Target: a density of 9.05 g/cm³ for TiAlW (Fmm2), within 0.01 g/cm³. The setting varied is strain along [010] under uniaxial stress, and the density is calculated with PET-MAD-S 1.6 using UPET. Runs are available only at -2.4, -1.6, -0.8 and 0 %.

Run 1 was made at 0 % and gave 8.98 g/cm³. At this stage the value is too low. Given that stretching a crystal usually lowers its density, -0.8 % is the setting to try. It returns 9.02 g/cm³. From the last two points, a linear estimate places the target at about -1.40 %. The run at -1.6 %, the closest setting, returns 9.05 g/cm³. Since this is within tolerance, the search ends after three runs.